## TaWN2 (P3m1): strain along [0001] under uniaxial stress required for a target Fermi velocity

The Fermi velocity of TaWN2 (P3m1) is to be brought to 2.926 ×10⁵ m/s (tolerance 0.030 ×10⁵ m/s) by varying the strain along [0001] under uniaxial stress. Each run uses PBE in VASP 6.6.1. Only the following settings are open for runs: -2, -1, 0, +1 and +2 %.

At 0 % the first run gives 2.732 ×10⁵ m/s. With the value too low and only one run so far, the next run is at +2 %. It gives 2.512 ×10⁵ m/s. From a linear estimate through the last two points, the target lies at about -1.8 %. The nearest setting available is -2 %, which gives 3.005 ×10⁵ m/s. A straight line through the last two runs reaches the target at about -1.4 %. Nearest available setting -1 %: 2.875 ×10⁵ m/s. -2 % and -1 % are adjacent settings. The target 2.926 ×10⁵ m/s lies between their results, but neither is within tolerance. Closest: -1 %, with 2.875 ×10⁵ m/s. Linear interpolation between the two reaches the target at about -1.4 %.